**Finding a target maximum zone-centre phonon frequency without LO shift among crystals that contain antimony**

I looked for a crystal with a maximum zone-centre phonon frequency without LO shift of 296.1 cm⁻¹, within 20.0 cm⁻¹, among 9 crystals that contain antimony, working through them one at a time with PET-MAD-S 1.6 in UPET 0.3.1.

The table below lists the mean atomic mass of each candidate, which was already known.

\begin{tabular}{lrr}
\hline
candidate & structure & mean atomic mass (u) \\
\hline
Ga2InSb3 & I-4m2 & 103.3 \\
Al4SbAs3 & P-43m & 56.8 \\
K2Ge2SbP & P3m1 & 62.7 \\
Al2GaSbP2 & P3m1 & 51.2 \\
AlGa2SbP2 & Cm & 58.4 \\
BSbAsP & R3m & 59.6 \\
Ga4InSb4As & R3m & 95.6 \\
CaBe2Sb2 & P-3m1 & 60.3 \\
AlBSbN & R3m & 43.4 \\
\hline
\end{tabular}

Since earlier results for crystals that contain antimony show that a higher mean atomic mass mostly comes with a lower maximum zone-centre phonon frequency without LO shift, I let this guide the choice.

For AlGa2SbP2, the first one I calculated, the result was 419.6 cm⁻¹.

This was too high, which called for a higher mean atomic mass. I chose K2Ge2SbP at 62.7 u, and the result was 299.4 cm⁻¹.

This is therefore the crystal the search was meant to find, reached after two runs.